At which pressure does the lattice parameter b of InI (Cmcm) come to 12.1021 Å, within 0.0200 Å? Calculations with LDA in GPAW answer this. Only the settings 0, 1, 2, 3 and 4 GPa can be used for the calculations.

Starting at 3 GPa, the calculation gives 11.8871 Å. The value so far is too low. Since pressure usually shortens the lattice parameters, the next run moves to 2 GPa, which gives 11.9841 Å.

A linear estimate from the last two runs puts the target at about 0.8 GPa. We run the nearest available setting, 1 GPa, and get 12.0970 Å. The value falls within the tolerance of the target, which completes the search in three runs.